Which of 15 crystals of space group Fm-3m that contain chlorine has a volume per atom of 35.994 Å³, within 0.600 Å³? We answer this by calculating the volume per atom with PET-OMat-S in UPET, one candidate after the other. The table below lists the mean atomic mass of each candidate, which is already known.

| candidate | mean atomic mass (u) |
|---|---|
| Ag2PtCl6 | 69 |
| Li6MnCl8 | 25 |
| Cs2AuSbCl6 | 80 |
| Li2PtCl6 | 47 |
| Cs2PtCl6 | 75 |
| TiVCl2F6 | 28 |
| Cs2NaInCl6 | 62 |
| K2AuPCl6 | 52 |
| Rb2TaCl6 | 63 |
| Rb2PtCl6 | 64 |
| Li6CoCl8 | 26 |
| Tl3SbCl6 | 95 |
| Cs2LiYCl6 | 57 |
| K2PtCl6 | 54 |
| Li6VCl8 | 25 |

Earlier results for crystals of space group Fm-3m that contain chlorine show that those with a higher mean atomic mass mostly have a larger volume per atom. This guides which candidate to try next. The search begins with TiVCl2F6, whose volume per atom is 13.404 Å³. That is too low, so the next candidate has a higher mean atomic mass: Tl3SbCl6, with 95 u. It gives 36.282 Å³. This crystal therefore meets the target of 35.994 Å³, and the search is complete after two runs.